We are looking for a crystal among 10 crystals that contain arsenic with a band gap of 1.388 eV, give or take 0.050 eV. Each candidate is calculated in turn with PBE in Elk. These calculations start from structures that had already been relaxed with PBEsol. The mean atomic mass is already known for every candidate, as listed below.

| candidate | mean atomic mass (u) |
|---|---|
| Al3InAs2P2 (P-4m2) | 50.94 |
| Ca2AuAs (Heusler) | 88.01 |
| AlGa2As3 (P3m1) | 65.20 |
| In3SbAsP (Imm2) | 95.35 |
| SnAs (rock salt) | 96.82 |
| Ga2BiAs (R3m) | 105.84 |
| GaInAsP (P-4m2) | 72.61 |
| AlAg2Ir2As (P4mm) | 117.01 |
| Al3As2P (P3m1) | 43.63 |
| Al4SbAs3 (P3m1) | 56.81 |

For crystals that contain arsenic, earlier results suggest that the mean atomic mass and the band gap tend to move in opposite directions: a higher mean atomic mass mostly means a smaller band gap. That guides which candidate to try. We start with Al4SbAs3, which gives 0.598 eV. That is too low. The next candidate, Al3As2P, has a lower mean atomic mass (43.63 u) and gives 1.385 eV. This crystal meets the target of 1.388 eV within the tolerance, and the search ends.